The question is at which share of Br replaced by I the lattice parameter a of Ca4SiBr4 (P-43m) reaches 6.91 Å, within 0.02 Å. This can be answered with calculations using PET-OMAD-S in UPET. Runs can be set up at 0, 25, 50, 75 and 100 %, but not at any setting other than these.

The first calculation is at 100 % and yields 7.20 Å. At an end of the range, the first value was too high. There is nothing further out to try, so the search steps inward to 75 %, where the value is 7.08 Å. A straight line through the last two runs reaches the target at about 40 %. The nearest available setting is 50 %, which gives 6.97 Å. From a straight line through the two most recent results, the target should be at about 36 %. The run at 25 %, as close as possible to that, gives 6.92 Å. This result is close enough to 6.91 Å, and the search ends after four runs.